Which of the 13 crystals that contain carbon has a refractive index of 1.82, within 0.02? To answer this, candidates were calculated one after another with LDA in VASP. All calculations were carried out on structures relaxed beforehand with r2SCAN.

Earlier calculations provide the band gap of each candidate. These are collected in the following table.

| candidate | structure | band gap (eV) |
|---|---|---|
| ZnCO3 | R-3c | 3.57 |
| SiC | wurtzite | 2.14 |
| LiC | Immm | 3.21 |
| CuBC4N4 | P-43m | 3.34 |
| Mg2ZnC3N6 | C2/m | 2.84 |
| CdCN2 | R-3m | 2.20 |
| SiC2N4 | Pn-3m | 4.23 |
| BaMgC4 | Cmmm | 1.68 |
| MgBeC4 | Cmmm | 1.99 |
| SrMgC4 | Cmmm | 1.78 |
| CaMgC4 | Cmmm | 1.76 |
| MgZn2C3N6 | C2/m | 2.31 |
| NaLiC2 | Imm2 | 3.33 |

The selection relied on a trend seen in earlier results for crystals that contain carbon, in which a larger band gap usually accompanies a lower refractive index.

1. For the first candidate, MgZn2C3N6, the calculation gave 2.09.
2. With the result above the target, the search moved to LiC, whose band gap is larger at 3.21 eV, and obtained 1.82.

This crystal thus satisfies the target of 1.82 and concludes the search.